This search concerned the biaxial strain in the (11-20) plane needed for SiO2 (P6_322) to reach a band gap of 5.42 eV, within 0.01 eV. The band gap was calculated with PBE, using VASP. The calculations were restricted to the settings -0.75, 0, +0.75 and +1.5 %, and no other values were accessible.

The first value obtained, at +1.5 %, was 5.38 eV. At the outermost setting the value was too low. This left the settings on one side only, and of these +0.75 % was taken next. It gave 5.42 eV. That value was close enough to 5.42 eV, and no further runs were made. In total the search took two runs.